Here we want to know what biaxial strain in the (001) plane brings the mean nearest-neighbour distance of AlGa2As2P (Cm) to 2.384 Å, within a tolerance of 0.002 Å. Each step is a calculation with PET-OMAD-S using UPET. In this tutorial, the only settings we can run are -2, -1, 0, +1 and +2 %.

The first calculation, at 0 %, gives 2.391 Å.

So far the value is too high. Since stretching a crystal usually moves its atoms apart, the next setting should lie on the side this points to, so we try -1 %. It gives 2.383 Å.

That is within the tolerance of the target, so the search is finished.